At what biaxial strain in the (0001) plane is the Fermi velocity of W2Mo (CdI2 type) equal to 8.109 ×10⁵ m/s, within 0.040 ×10⁵ m/s? We answer with PBEsol runs in VASP 6.6.1. We may compute the crystal at -1.5, 0, +1.5 and +3 % and at no other setting.

The first run, at 0 %, gives 7.926 ×10⁵ m/s.

This is too low, and one run cannot show which way to go, so a second run is made at +3 %. It gives 7.293 ×10⁵ m/s.

By a straight line through the last two runs, the target lies at about -0.9 %. Running -1.5 %, the closest available, yields 8.111 ×10⁵ m/s.

This is within the tolerance, and the search stops here, after three runs.

The following table summarizes every run described above, in order.

```
strain (%)  mean Fermi velocity (×10⁵ m/s)
0                                    7.926
3                                    7.293
-1.5                                 8.111
```